Tuning the density of states near the Fermi level of TiRu (CsCl type) by thickness of a film with (110) faces

At which thickness of a film with (110) faces does the density of states near the Fermi level of TiRu (CsCl type) reach 0.70 states/eV per atom, within 0.01 states/eV per atom? I answer this question with calculations using PBE in VASP. The available data are limited to the settings 6.5, 8.7, 10.9 and 13.1 Å.

At 8.7 Å, the starting point, the result is 0.74 states/eV per atom.

The value is above the target, and a single run does not show which way to go. A second calculation at 10.9 Å gives 0.70 states/eV per atom. This meets the target of 0.70 states/eV per atom within the tolerance, which concludes the search.